Among 8 crystals of space group Amm2 that contain boron, the one with a maximum atomic spin moment of 1.02 μB, within 0.03 μB, is sought. The maximum atomic spin moment is calculated with PBEsol in VASP for one candidate at a time. Values of volume per atom from earlier calculations are given for each candidate in the following table.

```
candidate   volume per atom (Å³)
Co4NiPt3B4                   9.9
FeCo2NiB4                    7.7
MnWB2                        9.3
FePtB2                       9.2
CrFe2B3                      8.0
FeCoNi6B4                    8.5
Fe2CoNi3B6                   7.7
VMnB2                        8.4
```

In earlier results for crystals of space group Amm2 that contain boron, the maximum atomic spin moment is mostly larger when the volume per atom is larger. The selection of candidates is based on this.

A first calculation is made for Co4NiPt3B4, yielding 1.38 μB. The last result exceeds the target. A candidate with a smaller volume per atom is therefore calculated: FePtB2 (9.2 Å³), which yields 1.16 μB. A smaller volume per atom is sought in the next candidate because the last result lies above the target. This leads to FeCoNi6B4, with 8.5 Å³, which gives 1.66 μB. The calculation of FeCoNi6B4 does not follow the rule of thumb, as the result moved away from the target. Other factors besides the volume per atom are thus involved, and the search continues. A smaller volume per atom is sought in the next candidate because the last result lies above the target. This leads to Fe2CoNi3B6, with 7.7 Å³, which gives 1.01 μB. The target is thereby met within the tolerance, and this crystal is taken as the one looked for.